### Selection from crystals that contain titanium for a given formation energy

16 crystals that contain titanium are candidates. Target formation energy: −1.9588 eV/atom, within 0.0900 eV/atom. Each is calculated in turn with PBEsol in VASP.

Volume per atom for each candidate, from earlier calculations:

| candidate | structure | volume per atom (Å³) |
|---|---|---|
| TiAlCo2 | P4/mmm | 11.969 |
| Hf2TiMoN4 | I4/mmm | 10.518 |
| Ti3TaSi8 | Cm | 14.092 |
| HfTi2N3 | I4/mmm | 10.120 |
| TiSiC2 | Cm | 11.605 |
| Ti2Al3 | R-3m | 16.285 |
| Ti2SiPbO6 | P4mm | 13.230 |
| TiNiSi4 | P2/c | 13.091 |
| Ti2AlCo | P4/mmm | 14.046 |
| MgTi2 | P6_3/mmc | 17.830 |
| Ti3CdC | Pm-3m | 14.733 |
| TiWO4 | P-4m2 | 9.698 |
| Hf3Ti2WN6 | C2/m | 10.485 |
| MgTiNi2Bi2 | R3m | 18.745 |
| TiTa3C4 | Cmmm | 10.725 |
| HfTiGe2 | Pmma | 16.901 |

Earlier results for crystals that contain titanium show that those with a larger volume per atom mostly have a higher formation energy. This guides the choice.

Run 1 is TiWO4, with formation energy at −2.2757 eV/atom. The value lies below the target, and a candidate with a larger volume per atom is taken: TiTa3C4 (10.725 Å³), which gives −0.7728 eV/atom. By a straight line through the last two points, the target lies near 9.915 Å³ in volume per atom. HfTi2N3 (10.120 Å³) is nearest and gives −1.9426 eV/atom. It is within tolerance, so this is the crystal sought.